Minimum direct gap of crystals that contain aluminium: search for a target value

This section searches 9 crystals that contain aluminium for a minimum direct gap of 1.81 eV, within 0.10 eV. Calculations are done individually with GPAW, using TASK. The calculations were performed on structures previously relaxed with r2SCAN. The mean atomic mass of each candidate is already known and is listed below.

| candidate | structure | mean atomic mass (u) |
|---|---|---|
| AlGa2InAs4 | P-4m2 | 72.6 |
| GaAlAs2 | P3m1 | 61.6 |
| Al6AsN5 | P31m | 25.6 |
| Al2Se3 | I4_1md | 58.2 |
| Y2AlN3 | Immm | 41.1 |
| Al2SbAs | Pmn2_1 | 62.7 |
| LaYAl2O6 | P4/mmm | 37.8 |
| Sc2AlIn3N6 | C2/m | 45.4 |
| SrAl2As2 | P6_3/mmc | 58.3 |

The selection uses a trend from earlier results for crystals that contain aluminium: where the mean atomic mass is higher, the minimum direct gap is mostly smaller.

1. Starting with AlGa2InAs4, the result is 1.49 eV.
2. The result falls short of the target. The next candidate has a lower mean atomic mass: Al2SbAs (62.7 u), which gives 1.81 eV.

With this result the target of 1.81 eV is met. This is the crystal sought.